Matching a target work function within films with (11-20) faces that contain silver

Which of 11 films with (11-20) faces that contain silver has a work function of 4.46 eV, within 0.04 eV? We calculate the work function one candidate at a time with r2SCAN in the unnamed plane-wave code. The table shows the mean nearest-neighbour distance of every candidate, taken from earlier calculations.

<table>
<tr><th>candidate</th><th>crystal structure</th><th>film</th><th>mean nearest-neighbour distance (Å)</th></tr>
<tr><td>Ag2Pd7(11-20)</td><td>P-31m</td><td>9.6 Å</td><td>2.713</td></tr>
<tr><td>AgAuPdSn(11-20)</td><td>–</td><td>8 Å, Ag at the surface</td><td>2.726</td></tr>
<tr><td>Al3Cu3Ag(11-20)</td><td>R3m</td><td>6.9 Å</td><td>2.551</td></tr>
<tr><td>Y4InAgHg2(11-20)</td><td>R-3m</td><td>10.3 Å</td><td>3.118</td></tr>
<tr><td>Mg2Al21Ag5(11-20)</td><td>–</td><td>10 Å, Mg at the surface</td><td>2.746</td></tr>
<tr><td>AgPtBi2(11-20)</td><td>P-3m1</td><td>8.9 Å</td><td>2.781</td></tr>
<tr><td>Al3Ag(11-20)</td><td>P-6m2</td><td>4.3 Å</td><td>2.659</td></tr>
<tr><td>Ag(11-20)</td><td>P6_3/mmc</td><td>8.6 Å</td><td>2.829</td></tr>
<tr><td>AgSnBi(11-20)</td><td>R-3m</td><td>6.7 Å</td><td>2.816</td></tr>
<tr><td>ThAg2(11-20)</td><td>P6/mmm</td><td>9.6 Å</td><td>2.940</td></tr>
<tr><td>Al21Ag5Hg2(11-20)</td><td>–</td><td>10 Å, Hg at the surface</td><td>2.736</td></tr>
</table>

The search relies on earlier results for films with (11-20) faces that contain silver, in which a larger mean nearest-neighbour distance mostly comes with a smaller work function.

First we calculate AgPtBi2(11-20) and obtain 4.36 eV.

To bring the value up, we take Mg2Al21Ag5(11-20), a crystal with a smaller mean nearest-neighbour distance of 2.746 Å. The result is 3.77 eV.

This time the rule of thumb fails: Mg2Al21Ag5(11-20) moves the result away from the target. We keep in mind that mean nearest-neighbour distance is not all that counts and go on. To bring the value up, we take Al3Ag(11-20), a crystal with a smaller mean nearest-neighbour distance of 2.659 Å. The result is 4.46 eV.

This is the crystal in question, and the search ends after three runs.